This search looks for the thickness of a film with (11-20) faces that brings the mean nearest-neighbour distance of MgRuN2 (R3m) to 1.9085 Å within 0.0006 Å. All runs use PBE in VASP 6.6.1. We can run the calculations at 4.9, 6.5, 8.2 and 9.8 Å, and at no other settings.

A first run at 8.2 Å comes out at 1.9032 Å.

As the value is below the target and the direction is not yet known, a run at 9.8 Å follows. The result is 1.9082 Å. That is close enough to 1.9085 Å, and the search stops after two runs.